This search looks for the isotropic strain that gives Ru (hcp) a pressure of −13 GPa. The tolerance is 2 GPa. Each run uses PBE in the unnamed code. The search is limited to -0.73, +0.77, +1.72 and +5.56 %. Runs cannot be made at any other setting.

At +0.77 %, the first calculation gives −7 GPa. The value so far is too high. It is known that compressing the lattice raises the pressure. The next setting is therefore +5.56 %. It gives −34 GPa.

The last two runs define a straight line. It meets the target near +1.83 %. The run is made at +1.72 %, the nearest setting, and gives −14 GPa. The result meets the target of −13 GPa within the tolerance. The search stops after three runs.